For NiO2 (CdI2 type), which strain along [0001] under uniaxial stress gives a volume per atom of 9.82 Å³ within 0.03 Å³? Calculations with HSE06+D3 in VASP decide. Only the settings -3, -1.5, 0, +1.5 and +3 % are available for calculation.

At 0 %, the first run gives 10.08 Å³. Result so far: too high. Known relation: stretching a crystal usually gives it more volume. Next setting accordingly: -1.5 %. Value: 9.95 Å³. The linear estimate is about -3.0 %, and the nearest setting available is -3 %. It gives 9.81 Å³. The result lies within the tolerance around the target 9.82 Å³. The search stops after three runs.